Target: density of states near the Fermi level of 0.200 states/eV per atom (tolerance 0.020 states/eV per atom). Candidates: 17 crystals that contain selenium. Method: optB88-vdW, VASP 6.6.1, one candidate per run. The table lists the volume per atom of every candidate, taken from earlier calculations.

| candidate | volume per atom (Å³) |
|---|---|
| SnSeS (P6_3mc) | 24.004 |
| PdSe2 (Pnnm) | 21.253 |
| TaInSe4 (P-6m2) | 24.261 |
| ZrSe2 (fluorite) | 23.978 |
| Zr5Se4 (I4/m) | 22.193 |
| Se2C (CdI2 type) | 17.284 |
| PtSe2 (Pnnm) | 21.567 |
| Hf5Se4 (I4/m) | 21.235 |
| CoNiSe3 (R-3) | 17.336 |
| NiSe (NiAs type) | 15.640 |
| GaAuSe2 (P3m1) | 26.587 |
| AgSe2N (Imm2) | 20.811 |
| IrSe2 (rutile) | 21.467 |
| InAuSe2 (P3m1) | 29.051 |
| InSe (rock salt) | 25.959 |
| ZnTlAsSe (R3m) | 27.875 |
| NiSe2 (Pnnm) | 18.328 |

The choice of the next candidate follows a trend seen in earlier results for crystals that contain selenium: a larger volume per atom mostly comes with a lower density of states near the Fermi level. The search starts with AgSe2N, which gives 0.474 states/eV per atom. Above target. A candidate with a larger volume per atom is taken: TaInSe4, volume per atom = 24.261 Å³, giving 0.812 states/eV per atom. The result for TaInSe4 moved away from the target, contrary to the rule of thumb. Volume per atom is therefore not the only factor. Since the value is above the target, InAuSe2 is chosen for its larger volume per atom (29.051 Å³). Result: 0.209 states/eV per atom. The result matches 0.200 states/eV per atom, so this crystal is the one sought. The search ends after three runs.